This search aims to find which of 11 crystals of space group Pmm2 reaches a density of states near the Fermi level of 0.80 states/eV per atom, to within 0.03 states/eV per atom. The calculations use LDA in SIESTA 5.4.2, one crystal after another. Each candidate's mean nearest-neighbour distance has been calculated before, and those values are collected below.

```
candidate     mean nearest-neighbour distance (Å)
InBAsN                                     1.8869
AlBAsN                                     1.8097
In2Ni3Ag3Sb2                               2.5724
Pd5Re3                                     2.6748
Ru5Re3                                     2.6479
CoRu3                                      2.5511
GaBAsN                                     1.8158
AgPtMo2                                    2.6992
InNi3Au3Sn                                 2.4949
KGaSO                                      2.1549
Sc2ZrNbAg4                                 2.8518
```

Among crystals of space group Pmm2, the mean nearest-neighbour distance and the density of states near the Fermi level tend to rise together in earlier results, so a larger mean nearest-neighbour distance points to a higher density of states near the Fermi level. This helps decide where to look. First in line is InBAsN, with a calculated density of states near the Fermi level of 0.29 states/eV per atom. The result falls short, which calls for a crystal with a larger mean nearest-neighbour distance. The choice falls on InNi3Au3Sn, at 2.4949 Å, and the calculation gives 0.82 states/eV per atom. This result is close enough to the target of 0.80 states/eV per atom, which makes this crystal the one sought.